# Searching crystals that contain vanadium for a chosen formation energy

In this example, the question is which of 11 crystals that contain vanadium has a formation energy of -0.5145 eV/atom, within 0.1000 eV/atom. We calculate the formation energy for one candidate at a time, using HSE06 in the unnamed code.

Here is the volume per atom of every candidate, taken from earlier calculations:

```
candidate,volume per atom (Å³)
Nb5VNi2 (P-4m2),15.540
VMoSi4 (C2/m),12.852
Nb2V2Si4As3P (I4mm),14.703
Zr3VC4 (Cmmm),11.798
Nb4VC2N3 (P-6m2),10.473
V3Mo (P4/mmm),13.575
V5Ru (Cmmm),12.949
Mg4VO5 (I4/m),9.456
BiVO4 (I4_1/a),12.656
VSiO2 (R-3m),9.403
ZrVO4 (Pc),10.630
```

For crystals that contain vanadium, earlier results show a common pattern: when the volume per atom is larger, the formation energy is mostly higher as well. Let's use that to pick candidates.

1. As a first try, V3Mo gives -0.0640 eV/atom.
2. The value lies above the target. A crystal with a smaller volume per atom is therefore next: BiVO4, whose volume per atom is 12.656 Å³. It gives -1.9511 eV/atom.
3. A straight line through the last two results puts the target at a volume per atom of about 13.356 Å³. Among the crystals left, V5Ru comes nearest (12.949 Å³), and it gives -0.3030 eV/atom.
4. That is too high, so next is a crystal with a smaller volume per atom: VMoSi4, at 12.852 Å³. It gives -0.4978 eV/atom.

This crystal matches the target, which ends the search after four runs.